**Searching crystals that contain zinc for a given band gap**

Question: which of 8 crystals that contain zinc has a band gap of 0.912 eV, within 0.050 eV? The band gap is calculated with PBE+D3(BJ)+U in VASP, one candidate at a time. A relaxation with PBE preceded these calculations. Known beforehand: the mean atomic mass of every candidate.

| candidate | mean atomic mass (u) |
|---|---|
| Zn2SeS (P-4m2) | 60.45 |
| K2ZnSiSe4 (I-4) | 60.94 |
| Zn3CdSe2S2 (Fmm2) | 66.33 |
| ZnS (P6_3mc) | 48.72 |
| ZnCd3Se2S2 (Fmm2) | 78.08 |
| ZnO (zinc blende) | 40.69 |
| Mg3Zn2O5 (R-3m) | 28.37 |
| ZnCdSeS (I2_12_12_1) | 72.21 |

In crystals that contain zinc, the band gap is mostly smaller where the mean atomic mass is higher. Earlier results show this, and we use it to choose. The search begins with K2ZnSiSe4, whose band gap is 2.288 eV. Too high. Next comes a crystal with a higher mean atomic mass, ZnCd3Se2S2 (78.08 u). Result: 0.899 eV. That is close enough to 0.912 eV. This crystal is the answer.